The biaxial strain in the (010) plane is sought at which the volume per atom of Si3Ge2 (Cm) reaches 20.9 Å³, within 0.1 Å³. This is answered by calculations with PBEsol in GPAW 26.7.0. Only the settings -3, -2, -1 and 0 % are available for runs.

The starting point is 0 %. There, 21.2 Å³ is found. The present value is too high. The side to search is set by a known relation: stretching a crystal usually gives it more volume. Accordingly -2 % is used. It yields 20.6 Å³. A straight line through the last two results points to about -1.0 %. The closest available setting, -1 %, gives 20.9 Å³. This lies within the tolerance of the target. The search is finished after three runs.